Selecting a crystal by band gap among crystals of space group Pmm2 that contain nitrogen

Here, 8 crystals of space group Pmm2 that contain nitrogen are candidates, and the task is to find one whose band gap is 2.085 eV, within 0.090 eV. Band gap is calculated for each in turn with r2SCAN+rVV10 in VASP. rev-vdW-DF2 was used beforehand to relax the crystal structures.

The table lists the mean atomic mass of each candidate, which is already known.

| candidate | mean atomic mass (u) |
|---|---|
| AlB3Sb2N2 | 41.37 |
| GaB3As2N2 | 35.00 |
| AlB3P2N2 | 18.67 |
| GaBSb2N4 | 47.51 |
| Al3B5N8 | 15.44 |
| InB3As2N2 | 40.64 |
| B5Sb3N8 | 33.21 |
| AlB3As2N2 | 29.66 |

Guiding the choice here is a trend from earlier results for crystals of space group Pmm2 that contain nitrogen, in which a higher mean atomic mass mostly comes with a smaller band gap.

Starting with AlB3Sb2N2, the band gap comes out as 0.000 eV. Since the result is too low, AlB3P2N2 is chosen for its lower mean atomic mass (18.67 u). It gives 0.730 eV. Too low. Next comes Al3B5N8, whose mean atomic mass is lower at 15.44 u, and it gives 3.254 eV. The search ends without a match. Based on the results so far and the rule guiding the search, the wanted crystal should have a mean atomic mass between 15.44 u and 18.67 u, but none of the untried candidates falls in that range. The closest result was that of Al3B5N8, at 3.254 eV.